BP (zinc blende): setting the density through the choice of share of P replaced by As

To find the share of P replaced by As at which BP (zinc blende) has a density of 4.2 g/cm³ (within 0.1 g/cm³), I ran a series of PBEsol calculations in VASP. Runs are possible at 0, 25, 50, 75 and 100 % and at no other settings.

At 100 %, the calculation gives 5.2 g/cm³. With the first run at the end of the available range giving a value that is too high, all remaining settings lie on one side of it. Of these, 75 % is tried next and gives 4.7 g/cm³.

Linearly, the target would be reached at about 50 %. The nearest setting available is 50 %, and it yields 4.2 g/cm³. This lies within the tolerance, so the search ends here.